# Finding the biaxial strain in the (001) plane at which HfTi2O5 (Cm) reaches a target in-plane stress

The aim here is to find the biaxial strain in the (001) plane at which the in-plane stress of HfTi2O5 (Cm) equals 3.8 GPa to within 0.9 GPa. The calculations use PBEsol as implemented in the unnamed code. Calculations are available only at -2.4, -1.2, +1.2 and +2.4 %.

The search starts at +2.4 %, where the result is 7.6 GPa. So far the value is too high. It is known that more stretching needs more tensile stress. The next run accordingly used −1.2 % and obtained −4.6 GPa. A straight line through the last two runs reaches the target at about +1.3 %. The nearest available setting is +1.2 %, which gives 4.2 GPa. This lies within the tolerance, and the search ends after three runs.